Which of 10 crystals of two elements has a bulk modulus of 52 GPa, within 5 GPa? Candidates are calculated one after another with AFQMC in the unnamed code. For each candidate, the mean nearest-neighbour distance from previous calculations is shown in the table below.

```
candidate     structure  mean nearest-neighbour distance (Å)
Be2C       antifluorite                                1.874
MgS           rock salt                                2.593
CdSe        zinc blende                                2.633
MgTe          rock salt                                2.962
CdTe        zinc blende                                2.815
BP          zinc blende                                1.962
MgO           CsCl type                                2.275
SnC         zinc blende                                2.177
CdS           rock salt                                2.709
GaAs        zinc blende                                2.448
```

The choice is guided by a trend seen in earlier results for crystals of two elements: as the mean nearest-neighbour distance rises, the bulk modulus mostly falls.

The search starts with CdS, for which 97 GPa is obtained. Since the value is too high, MgTe is calculated next for its larger mean nearest-neighbour distance of 2.962 Å. The result is 53 GPa. This crystal is therefore the one that was sought, and the search ends.